For LiYS2O8 (Amm2), the pressure is sought that gives a mean nearest-neighbour distance of 1.570 Å, with a tolerance of 0.001 Å. All runs use LDA in VASP. The protocol allows calculations at 0, 5, 10 and 15 GPa and at no intermediate or further settings.

At 15 GPa the first result is 1.562 Å. At this stage the result is too low, and pressure usually brings the atoms closer together. Setting 5 GPa is therefore run next. It gives 1.579 Å. A straight line through the last two runs reaches the target at about 10.3 GPa. The nearest available setting is 10 GPa, which gives 1.570 Å. This is within the tolerance, and the search ends.

For reference, the complete set of runs is given below in the order of execution.

| pressure (GPa) | mean nearest-neighbour distance (Å) |
|---|---|
| 15 | 1.562 |
| 5 | 1.579 |
| 10 | 1.570 |